The task is to find the biaxial strain in the (11-20) plane at which the minimum direct gap of InGaZnO4 (R3m) reaches 1.46 eV, to within 0.02 eV. Calculations with r2SCAN+D4 in VASP are used to answer it. Relaxed structures from r2SCAN served as the starting point for these calculations. Calculations can only be run at the following settings: -3, -1.5, 0, +1.5 and +3 %.

The first run, at 0 %, gives 1.72 eV. Too high, and the direction is not yet known, so a second point was taken at +1.5 %, giving 1.59 eV. Drawing a straight line through the two most recent results puts the target near +3.0 %. At +3 %, the closest available setting, the result is 1.45 eV. That is close enough to the target, and the search stops at this point.